Which of the crystals of space group P3m1 has the required minimum optical phonon frequency

This search covers 13 crystals of space group P3m1. The goal is a minimum optical phonon frequency of 49.8 cm⁻¹ within 4.0 cm⁻¹, and candidates are calculated one after another using LDA in CP2K 2026.2.

The table below lists the mean nearest-neighbour distance of each candidate, taken from earlier calculations.

```
candidate,mean nearest-neighbour distance (Å)
CuAsPCl,2.44
AlBP2,2.07
SiGe2,2.38
Cd2AsCl,2.59
Cd2AsI,2.65
Si4SnC5,1.88
Si5Sn,2.36
Si3Sn2C,2.19
Ti2Se3S,2.47
Al3SbAsN,2.21
Zn4TeSeS2,2.36
InBP2,2.11
TiAsCl,2.47
```

Among crystals of space group P3m1, a larger mean nearest-neighbour distance has mostly gone with a lower minimum optical phonon frequency in earlier results, and this guides which candidate to try next.

Run 1: InBP2, giving 76.9 cm⁻¹. To bring the value down toward the target, we try a larger mean nearest-neighbour distance. Al3SbAsN, at 2.21 Å, gives 47.8 cm⁻¹. This crystal falls within the tolerance of the target, so the search ends with it.